# Crystals of two elements screened for a target volume per atom

This memo describes a search among 8 crystals of two elements for a crystal whose volume per atom is 12.1 Å³, within 0.5 Å³. Each candidate is calculated in turn with MS2 in GPAW 26.7.0.

The known mean atomic mass of all candidates is listed below.

```
candidate          mean atomic mass (u)
MoSe2 (P6_3/mmc)                     85
GaP (wurtzite)                       50
TiSe2 (CdI2 type)                    69
ZnS (wurtzite)                       49
TaSe2 (CdI2 type)                   113
AlN (wurtzite)                       20
MoTe2 (P6_3/mmc)                    117
SnSe2 (CdI2 type)                    92
```

For crystals of two elements, earlier results indicate that the volume per atom is mostly larger where the mean atomic mass is higher. The choice of candidates follows this trend.

1. First, TiSe2 is calculated, giving 22.5 Å³.
2. That is too high. A candidate with a lower mean atomic mass is needed, so AlN (20 u) comes next and gives 10.5 Å³.
3. This is too low, so the next candidate has a higher mean atomic mass: ZnS, whose mean atomic mass is 49 u. It gives 19.6 Å³.

The search stops here. Based on the results collected and the rule used for the search, the crystal we are looking for should have a mean atomic mass between 20 u and 49 u, but no candidate that has not yet been tried lies in that interval. The nearest value found was 10.5 Å³, for AlN.